# Si5Ge (I-4m2): locating the pressure that yields a chosen maximum zone-centre phonon frequency without LO shift

For Si5Ge (I-4m2), the pressure is sought at which the maximum zone-centre phonon frequency without LO shift equals 504.8 cm⁻¹ to within 1.0 cm⁻¹. The maximum zone-centre phonon frequency without LO shift is calculated with PET-OMAD-S using UPET. The accessible settings are limited to 0, 1, 2 and 4 GPa, and the answer is therefore confined to these values.

A first calculation was made at 0 GPa. It gave 492.5 cm⁻¹.

Since the first run already sat at the end of the range and fell short of the target, the only settings left to test are on the opposite side. Setting 1 GPa was taken next and gave 498.9 cm⁻¹.

A straight line through the last two runs reaches the target at about 1.9 GPa. The nearest available setting, 2 GPa, gave 505.1 cm⁻¹.

The target is thus met within the tolerance, and the search concludes.